## Matching a prescribed density within crystals that contain ruthenium

This section identifies which of 9 crystals that contain ruthenium has a density of 10.55 g/cm³, within 0.30 g/cm³. The density is calculated for one candidate at a time with PBE in the unnamed code. The following table gives the known mean atomic mass of every candidate.

```
candidate    structure  mean atomic mass (u)
Ru2Sn           P6/mmm                 106.9
NbRu              P2/m                  97.0
Ru2Mo      cubic Laves                  99.4
Hf2Ru      cubic Laves                 152.7
IrRu5            P-6m2                 116.3
Al4Ru3          P4/mmm                  58.7
AlRu5            P-6m2                  88.7
Ru2C3            P-3m1                  47.6
RuC2            P6/mmm                  41.7
```

Earlier calculations on crystals that contain ruthenium indicate that mean atomic mass and density mostly rise together: a higher mean atomic mass usually accompanies a higher density. The candidates are chosen accordingly.

The search begins with RuC2, whose density comes out as 4.31 g/cm³. The value lies below the target. The search therefore moves to IrRu5, with a higher mean atomic mass of 116.3 u, and obtains 13.90 g/cm³. The last two results, taken on a straight line, point to a mean atomic mass of about 90.2 u. The closest remaining crystal, AlRu5 with 88.7 u, gives 10.65 g/cm³. With its result inside the tolerance, this crystal is the one sought, and no further candidates are examined.